This section determines the volume per atom at which the pressure of GaN (zinc blende) reaches 1.6 GPa, within 0.6 GPa. The question is answered by calculations with B3LYP in VASP. Only the settings 11.215, 11.444, 11.673 and 11.902 Å³ are accessible to calculation.

The search begins at 11.215 Å³, where the result is 9.5 GPa. It is known that a smaller volume means a higher pressure. As the value at this stage is too high, the search proceeds to 11.444 Å³, which gives 5.2 GPa. Drawing a straight line through the two most recent runs gives an estimate of about 11.64 Å³. Of the available settings, 11.673 Å³ lies nearest, and the run there gives 1.4 GPa. The result is therefore close enough to the target of 1.6 GPa, and the search ends after three runs.